We determine, with r2SCAN in VASP, the strain along [100] under uniaxial stress at which Ba3In2O6 (I4/mmm) attains a transverse strain of 0.329 % to within 0.060 %. Calculations are available only at -1.5, -0.75, +0.75 and +1.5 %.

The run at +0.75 % returns -0.297 %.
The value is too low. Since a crystal that is stretched in one direction usually shrinks across it, the next setting is -1.5 %, which gives 0.627 %.
From a straight line through the last two points, the target lies near -0.77 %. The run at -0.75 %, closest to it, yields 0.308 %.
This is within tolerance of the target, and no further runs are needed.